At which pressure does InCuSe2 (I-42d) attain a density of 5.69 g/cm³ within 0.01 g/cm³? I address this question with SevenNet-l3i5 in SevenNet. For this question I was limited to 0, 0.5, 1 and 2 GPa.

I start at 0 GPa and obtain 5.50 g/cm³. At this point my result was too low. It is known that pressure raises the density, so the next setting I chose was 0.5 GPa, and it yielded 5.55 g/cm³. A linear estimate from the last two points gives about 1.90 GPa. I therefore run at 2 GPa, the nearest available setting, and get 5.68 g/cm³. This is close enough to 5.69 g/cm³ to meet the tolerance, and I stopped there.